At what biaxial strain in the (10-10) plane does the density of CdPbSeS (R3m) come to 7.603 g/cm³, within 0.010 g/cm³? Calculations with PBEsol in VASP provide the answer. I could run the calculations only at the following settings: -2, -1, 0, +1 and +2 %.

My first calculation was made at 0 % and gave 7.486 g/cm³. The last result was too low, and because stretching a crystal usually lowers its density, the following run used −2 %. It returned 7.632 g/cm³. Because the target lies between the results for −2 % and 0 %, the next setting was −1 %, giving 7.559 g/cm³. The search ended without a match. The target of 7.603 g/cm³ falls between the results for the neighbouring settings −2 % and −1 %, but both lie outside the tolerance. I report −2 % as the closest, at 7.632 g/cm³, and linear interpolation places the target near −1.6 %.